The aim is to find the isotropic strain at which Ti (hcp) has a volume per atom of 19.73 Å³, to within 0.10 Å³. The runs use r2SCAN in the unnamed plane-wave code. The choice is limited to -1.02, 0, +2.37, +4.31 and +4.84 %. Settings in between can't be run.

The search begins at +4.84 %, with a result of 19.97 Å³.

The value so far is too high. Since a stretched lattice has more volume per atom, the next setting to try is +2.37 %. It gives 18.59 Å³.

Going by a straight line through the last two results, the target should be near +4.41 %. At +4.31 %, the nearest setting, we get 19.67 Å³.

That matches 19.73 Å³ within the tolerance, so no more runs are needed.